The task: find the pressure at which AlB3N4 (Pmm2) has a density of 2.846 g/cm³, within 0.020 g/cm³. We use PET-OMAD-S+D3(BJ) in UPET for each run. Only a fixed set of settings can be run: 0, 2, 4 and 8 GPa.

We start at 0 GPa. The result is 2.500 g/cm³. The last value was too low. Since pressure raises the density, the right move is toward 2 GPa. The result there is 2.625 g/cm³.

From the last two runs, a linear estimate puts the target at about 5.5 GPa. We take 4 GPa, the closest available. It gives 2.707 g/cm³. Draw a straight line through the last two results. It hits the target near 7.4 GPa. We run at 8 GPa, the closest setting we have, and get 2.835 g/cm³. At 8 GPa, the value is 2.835 g/cm³. That meets the target of 2.846 g/cm³. It took four runs.

The table below lists all of these runs, in the order they were made.

| pressure (GPa) | density (g/cm³) |
|---|---|
| 0 | 2.500 |
| 2 | 2.625 |
| 4 | 2.707 |
| 8 | 2.835 |